Which of 12 crystals that contain oxygen has an elastic constant C13 of 16 GPa, within 4 GPa? The elastic constant C13 is calculated with r2SCAN+D3(BJ) in the unnamed plane-wave code for one candidate at a time.

For each candidate, the volume per atom is known from earlier calculations and is given below.

```
candidate,structure,volume per atom (Å³)
Al2O3,R-3,8.84
Mg2TiSiO6,R3,9.36
LaIO,P4/nmm,26.40
ZnGaIn3CdO8,R3m,12.59
Sc3ZnGaCdO8,R3m,11.95
MgGeO3,R-3,9.60
Sr3LiTaO6,R-3c,13.94
MgTiO3,R-3,10.12
SeCO,R3m,23.05
NaTaO3,R-3,12.62
LuInCu2O4,P-3m1,13.94
LuBiS2O,P4/nmm,20.71
```

For crystals that contain oxygen, earlier results indicate that the volume per atom and the elastic constant C13 mostly move in opposite directions: a larger volume per atom tends to accompany a smaller value of elastic constant C13. The choice of candidates follows this. The search starts with Al2O3, whose elastic constant C13 comes out as 79 GPa. Because the result is too high, LuBiS2O is calculated next. Its volume per atom of 20.71 Å³ is larger, and it yields 36 GPa. A straight line through the previous two results reaches the target at a volume per atom of about 26.23 Å³. Calculating LaIO, the closest remaining candidate at 26.40 Å³, gives 16 GPa. This is the crystal that was looked for, and the search ends.